**Search among crystals that contain cadmium for a target formation energy**

The task is to find which of 16 crystals that contain cadmium has a formation energy of −1.033 eV/atom, to within 0.070 eV/atom. The formation energy is calculated for one candidate at a time with SevenNet-l3i5 in SevenNet.

Previous calculations provide the mean nearest-neighbour distance for each candidate, as follows.

```
candidate              mean nearest-neighbour distance (Å)
LiDy4Cd2Fe (R-3m)                                   2.9042
CdSiSb2 (I-42d)                                     2.6781
HgCdTe2 (P3m1)                                      2.8763
MgIn4CdO8 (F-43m)                                   2.1594
Cd2SiO4 (I4/mmm)                                    1.9429
CdSiSbAs (I2_12_12_1)                               2.5390
Cd4CI4 (I4/mmm)                                     2.8294
Ca2ZnCdS4 (P4/mmm)                                  2.7742
Al4CdSnO8 (F-43m)                                   2.0051
Cd2Os2O7 (Fd-3m)                                    2.0267
Zn3Cd2Te3Se2 (Cm)                                   2.5984
Cd5Te2Se2S (R3m)                                    2.6902
MgZn2Cd3O6 (P3m1)                                   2.0793
Ga3InCd2O8 (R-3m)                                   2.0728
CdPbSe2 (R3m)                                       2.7700
MgCdTe2 (P-4m2)                                     2.8321
```

Earlier results for crystals that contain cadmium show that those with a larger mean nearest-neighbour distance mostly have a higher formation energy. This guides the choice of candidates. First candidate: HgCdTe2, giving a formation energy of −0.315 eV/atom. Since the value is too high, the search moves to a smaller mean nearest-neighbour distance and takes CdSiSbAs (2.5390 Å), which yields −0.003 eV/atom. CdSiSbAs departs from the rule of thumb, its result lying further from the target, so the mean nearest-neighbour distance alone is an imperfect guide. Being too high, this points towards a smaller mean nearest-neighbour distance. The candidate Cd2Os2O7, with a mean nearest-neighbour distance of 2.0267 Å, gives −1.034 eV/atom. This crystal fits the target, and the search stops here.